Finding the biaxial strain in its plane at which MoS2 (single layer) reaches a target maximum zone-centre phonon frequency without LO shift

The aim is the biaxial strain in its plane at which MoS2 (single layer) has a maximum zone-centre phonon frequency without LO shift of 503.02 cm⁻¹, to within 0.70 cm⁻¹. Calculations use REBO in LAMMPS. The choice is limited to 0, +1, +2 and +4 %, since calculations are possible at these settings and at no others.

Starting at +1 %, the result is 500.09 cm⁻¹. Too low, but the direction is not yet clear from a single run. A second run at 0 % gives 502.64 cm⁻¹. That result is within the tolerance, and the search stops after two runs.